Which of 8 films with (11-20) faces has an ionisation energy of 7.033 eV, within 0.100 eV? We calculate the ionisation energy for one candidate at a time with PW91 in SIESTA 5.4.2. The geometries were not relaxed in this step, but earlier with PBE. Before starting, we gather the band gaps of the candidates from earlier calculations, as shown in the table below.

| candidate | crystal structure | film | band gap (eV) |
|---|---|---|---|
| Cd5Te2Se2S(11-20) | R3m | 6.7 Å | 1.6 |
| ScAlInN3(11-20) | P3m1 | 7.9 Å | 0.3 |
| Sc3Al2InN6(11-20) | – | 9 Å, In at the surface | 0.5 |
| ScAlN2(11-20) | – | 9 Å, Al at the surface | 1.0 |
| BaCuP(11-20) | P6_3/mmc | 8.5 Å | 0.5 |
| NaHClF(11-20) | R3m | 8.1 Å | 5.1 |
| Li2TaSbO6(11-20) | R-3 | 10.4 Å | 2.1 |
| SiC3(11-20) | R3m | 5.7 Å | 0.5 |

Earlier results for films with (11-20) faces show that those with a larger band gap mostly have a higher ionisation energy, and we use this to guide the choice. For the first candidate, BaCuP(11-20), the calculation gives 2.557 eV. The result is below the target, so we pick a crystal with a larger band gap. NaHClF(11-20), at 5.1 eV, gives 7.108 eV. The value agrees with the target within the tolerance, and the search is complete after two runs.